The aim is to find the biaxial strain in the (0001) plane at which the density of AlInSbP (R3m) reaches 4.339 g/cm³, within 0.010 g/cm³. This is determined by calculations with LDA in CP2K. Runs are restricted to the settings 0, +1.5, +3 and +4.5 %.

The initial run is made at +3 % and gives 4.437 g/cm³.

At this stage the result was too high. It is known that stretching a crystal usually lowers its density. Accordingly, the search moved to +4.5 %, where the calculated value was 4.345 g/cm³.

As this is within the tolerance of the target value, no further runs were made. The search required two runs.